UPET calculations with PET-OMAD-S guide the search. The target is an isotopically pure lattice thermal conductivity at 300 K of 85.74 W/(m K) for AlP (zinc blende), within 0.08 W/(m K). We vary the strain along [001] under uniaxial stress. The runs exist for -2, -1, 0, +1 and +2 %, and for no other settings.

Run one uses 0 % and yields 85.29 W/(m K). This is below the target. We do not yet know the direction, so a second run at −1 % follows. It yields 85.59 W/(m K).

The change helps, but too little. The next run goes further, to −2 %, and yields 85.79 W/(m K). This meets the target of 85.74 W/(m K). The search ends.

The table lists every run above in the order it was made.

| strain (%) | lattice thermal conductivity at 300 K, single isotopes (W/(m K)) |
|---|---|
| 0 | 85.29 |
| −1 | 85.59 |
| −2 | 85.79 |